A crystal with a Fermi velocity of 2.7 ×10⁵ m/s, within 0.1 ×10⁵ m/s, was searched for among 8 crystals of space group Cmmm that contain cobalt. To this end, the Fermi velocity was computed with VASP 6.6.1, using LDA, for one candidate at a time. Earlier calculations provide the volume per atom for every candidate. These values are given below.

| candidate | volume per atom (Å³) |
|---|---|
| Fe3Co | 10.4 |
| CoRh | 12.2 |
| CoCu | 10.5 |
| CoCu3 | 10.7 |
| Mn3Co | 10.2 |
| CoNi2Cu | 10.2 |
| CoMo3 | 13.8 |
| FeCo | 10.5 |

Candidates were selected with the help of earlier results for crystals of space group Cmmm that contain cobalt, which show that a larger volume per atom mostly coincides with a higher Fermi velocity.

A value of 4.4 ×10⁵ m/s was obtained for the first candidate, CoMo3. As the value was too high, CoCu3 was taken next because of its smaller volume per atom of 10.7 Å³. A value of 3.8 ×10⁵ m/s was obtained. Since the value exceeded the target, Mn3Co, with a smaller volume per atom of 10.2 Å³, was calculated next, yielding 2.1 ×10⁵ m/s. A straight line through the last two results put the target at a volume per atom of about 10.4 Å³. Of the candidates left, Fe3Co came nearest, at 10.4 Å³, and gave 2.7 ×10⁵ m/s. This crystal is therefore the one that was sought, and the search was ended.